Finding a crystal with a target density among crystals that contain lanthanum

Among 9 crystals that contain lanthanum, we search for one with a density of 4.22 g/cm³, within 0.10 g/cm³, calculating each candidate in turn with PBEsol in the unnamed code.

We already know the mean atomic mass for all candidates. Here are the values.

| candidate | structure | mean atomic mass (u) |
|---|---|---|
| BaLiLaTeO6 | F-43m | 51 |
| LiLaSi3 | I4mm | 46 |
| La5Pb3Cl | P6_3/mcm | 150 |
| La4MnFe3Si4 | I-42m | 74 |
| LaBi | rock salt | 174 |
| LaBi2ClO4 | P4/mmm | 82 |
| LaNi2P2 | I4/mmm | 64 |
| KLaHfO4 | P4/nmm | 60 |
| LaMg2TaO6 | P4/mmm | 46 |

The search draws on a trend in earlier results for crystals that contain lanthanum. Those with a higher mean atomic mass mostly show a higher density.

First up is KLaHfO4, yielding 6.44 g/cm³. Since the value lies above the target, we choose LiLaSi3 for its lower mean atomic mass, 46 u. Its result is 4.22 g/cm³. This is the crystal the search is after, found after two runs.